## Dependence of the volume per atom of Ba4ZrHf3S2O10 (P4mm) on the biaxial strain in the (001) plane and search for a target value

The question addressed here is which biaxial strain in the (001) plane yields a volume per atom of 16.808 Å³ for Ba4ZrHf3S2O10 (P4mm), within 0.030 Å³. It is answered by PBE calculations in VASP 6.6.1. The settings accessible to the calculations are restricted to -1, 0, +1 and +2 %.

The initial run is performed at 0 % and gives 16.598 Å³. Because stretching a crystal usually gives it more volume, and the current value is too low, the search was moved to +2 %. There, 17.074 Å³ was obtained. A straight line through the last two results reaches the target at about +0.9 %. The nearest available setting, +1 %, gives 16.828 Å³. This is within the tolerance of the target, 16.808 Å³, and the search was ended after three runs.